# Screening crystals of four elements by formation energy

PBE calculations in the unnamed plane-wave code are run on 10 crystals of four elements, one at a time, until one shows a formation energy of −0.81 eV/atom within 0.10 eV/atom.

Each candidate's mean nearest-neighbour distance is already available from earlier calculations, as shown here.

| candidate | mean nearest-neighbour distance (Å) |
|---|---|
| Ba2HfTiO6 (P4/mmm) | 2.191 |
| LuNbSi2O8 (I-4m2) | 1.727 |
| RbKCd2O3 (R-3m) | 2.428 |
| NaGaTeSe (P4/mmm) | 2.870 |
| Al2GaTlSb4 (P-4m2) | 2.730 |
| Ca4NbSbS8 (C2/m) | 2.570 |
| MgAg2SiS4 (Pmn2_1) | 2.284 |
| GaIn2Sb2P (Cm) | 2.567 |
| In2Au4Pd3Sb3 (P3m1) | 2.743 |
| CsGaBrF2 (Imm2) | 2.322 |

Among crystals of four elements, a larger mean nearest-neighbour distance has mostly gone with a higher formation energy in earlier results, and the search uses this.

1. The search starts with Al2GaTlSb4, which yields −0.08 eV/atom.
2. Since the value exceeds the target, we pick GaIn2Sb2P, with a smaller mean nearest-neighbour distance of 2.567 Å. Its result is −0.16 eV/atom.
3. The value is too high. Moving to a smaller mean nearest-neighbour distance, we take CsGaBrF2, whose mean nearest-neighbour distance is 2.322 Å, and obtain −2.09 eV/atom.
4. Drawing a straight line through the last two points gives a mean nearest-neighbour distance of about 2.484 Å for the target. RbKCd2O3, with 2.428 Å, is the nearest remaining candidate and gives −0.78 eV/atom.

This crystal is the match, and the search concludes.